# How to pick, from films with (001) faces, a crystal with a chosen electron affinity

Here we search 12 films with (001) faces for one with an electron affinity of 4.078 eV, with a tolerance of 0.200 eV. Each step is an r2SCAN calculation in VASP for a single candidate.

Before we start, it helps to look at the band gap of each candidate, which is known from earlier calculations.

| candidate | crystal structure | film | band gap (eV) |
|---|---|---|---|
| AuTeI(001) | P2_1/c | 14.3 Å | 1.134 |
| NaHS(001) | P2_1/m | 11.6 Å | 3.975 |
| InCl(001) | Cmcm | 6.7 Å | 2.308 |
| Pb4TeSe2S(001) | C2/m | 21.3 Å | 0.928 |
| AgPbAsS3(001) | P2_1/c | 7.2 Å | 1.625 |
| MgC2(001) | I4/mmm | 14.1 Å | 2.463 |
| CsI(001) | rock salt | 7.8 Å | 4.604 |
| MgTe(001) | rock salt | 17.9 Å | 1.071 |
| GeO2(001) | rutile | 5.8 Å | 3.016 |
| CaZnF4(001) | I4_1/a | 8.2 Å | 5.797 |
| NaMoF6(001) | Fm-3m | 4.2 Å | 0.688 |
| SnTe(001) | rock salt | 6.3 Å | 0.837 |

A useful pattern from earlier results: among films with (001) faces, a larger band gap mostly comes with a smaller electron affinity. We will use this as a guide.

Our first calculation is for CsI(001), with a result of 1.050 eV. Too low. The next candidate should have a smaller band gap, so we take MgTe(001), at 1.071 eV, and get 4.088 eV. This crystal matches the target closely enough, and the search is complete.